Of 11 crystals of space group P4/mmm, the one whose transverse speed of sound equals 2.963 km/s to within 0.090 km/s is to be identified. Calculations are done singly, with MACE-MPA-0 using MACE. Earlier calculations provide the mean nearest-neighbour distance for every candidate, as given in the following table.

```
candidate  mean nearest-neighbour distance (Å)
MnFePt6                                 2.7631
Sr2InPO6                                2.0366
ZnPt5Si                                 2.5475
NbAlC2                                  2.2138
EuTiSO2                                 2.2288
HfCrC2                                  2.1974
ZrSnPb2O6                               2.2379
YSc2AlN4                                2.1165
TiPbSO2                                 2.2476
TiCo2Ni                                 2.5416
LaSnPb2                                 3.4607
```

Among crystals of space group P4/mmm, a larger mean nearest-neighbour distance has in earlier results mostly gone with a lower transverse speed of sound, and the selection is made accordingly.

Starting with YSc2AlN4, the result was 5.186 km/s.

The result exceeds the target. The next candidate is therefore MnFePt6, whose mean nearest-neighbour distance is larger at 2.7631 Å. Its result was 2.276 km/s.

Drawing a straight line through the previous two results pointed to a mean nearest-neighbour distance of about 2.6104 Å. Among those left, ZnPt5Si (2.5475 Å) was closest. Its result was 1.997 km/s.

The rule of thumb did not hold for ZnPt5Si, whose result lies further from the target. The mean nearest-neighbour distance alone is not decisive, so the search proceeds. As the value is too low, the search moved to a smaller mean nearest-neighbour distance, choosing HfCrC2 (2.1974 Å). The calculation gave 3.936 km/s.

A linear estimate from the last two results placed the target at a mean nearest-neighbour distance of about 2.3731 Å. The nearest candidate left was TiPbSO2 (2.2476 Å), which gave 2.979 km/s.

The result matches the target of 2.963 km/s, so this is the crystal that was looked for. The search took five runs.